The task is to find, among 13 crystals that contain aluminium, a crystal whose density is 2.54 g/cm³ within 0.20 g/cm³. The calculations use LDA in the unnamed code. They are done one candidate at a time. Each candidate's mean atomic mass is known in advance, as follows:

\begin{tabular}{lr}
\hline
candidate & mean atomic mass (u) \\
\hline
CaAlSiH (P3m1) & 24.04 \\
Al3InN4 (Cm) & 31.47 \\
TiAl3 (I4/mmm) & 32.20 \\
Cr2AlC (P6\_3/mmc) & 35.75 \\
TiAl3 (Pmm2) & 32.20 \\
Ti3Al (Fm-3m) & 42.65 \\
Al3Ru2 (I4/mmm) & 56.62 \\
Al2O3 (Pnnm) & 20.39 \\
AlCu3 (Cu3Au type) & 54.41 \\
AlRu (rock salt) & 64.03 \\
Al2O3 (Cmcm) & 20.39 \\
Cs2NaAlF6 (R-3m) & 42.98 \\
AlCu3 (Pmmn) & 54.41 \\
\hline
\end{tabular}

Among crystals that contain aluminium, a higher mean atomic mass mostly goes with a higher density. Earlier results show this. It guides which candidate to try next.

The first candidate is AlCu3 (Cu3Au type). Its density comes out as 7.82 g/cm³. Above the target, so we move to a lower mean atomic mass. Al2O3 (Pnnm) (20.39 u) yields 2.59 g/cm³. This is the crystal we wanted. No further candidates are needed.